Tuning the bulk modulus of Zn4TeS3 (Amm2) by share of Zn replaced by Mg

Using MACE 0.3.16 with MACE-MPA-0, we search for the share of Zn replaced by Mg giving Zn4TeS3 (Amm2) a bulk modulus of 47.5 GPa, within 0.4 GPa. The available settings are 25, 50, 75 and 100 %, and runs are limited to these.

The first run, at 50 %, gives 50.7 GPa.

Too high so far. To find the right direction, a second run at 100 % is made, giving 47.7 GPa. This lies within the tolerance of the target, so the search ends after two runs.